The task is to find which of 16 crystals of space group P3m1 that contain arsenic reaches a density of 5.4 g/cm³ ±0.1 g/cm³. Candidates are run one by one with PET-MAD-S 1.6 in UPET. The table gives the mean atomic mass, known beforehand for all candidates.

| candidate | mean atomic mass (u) |
|---|---|
| AlTlAsP | 84.3 |
| Al4In2As5N | 60.5 |
| Ga2In2SbAsP2 | 78.5 |
| Al2BAsP2 | 33.6 |
| In2SbAs | 106.6 |
| GaInAsN | 68.4 |
| GaIn3Sb2As2 | 100.9 |
| ScGaAsN | 50.9 |
| Al2GaAs2N | 47.9 |
| Al3In3Sb5As | 92.4 |
| Ga3SbAsP | 72.8 |
| AlGa2As2P | 57.9 |
| Ga2BSb2As | 78.1 |
| AlGa2In3As6 | 80.0 |
| Ga4Sb3As | 89.9 |
| AlIn3As3N | 76.3 |

The choice uses a trend from earlier results for crystals of space group P3m1 that contain arsenic: where the mean atomic mass is higher, the density is mostly higher too.

First up: GaIn3Sb2As2, giving 5.6 g/cm³. Since the value is too high, the next candidate is Ga4Sb3As, whose mean atomic mass is lower (89.9 u). Result: 5.4 g/cm³. So this one matches 5.4 g/cm³, and the search ends here.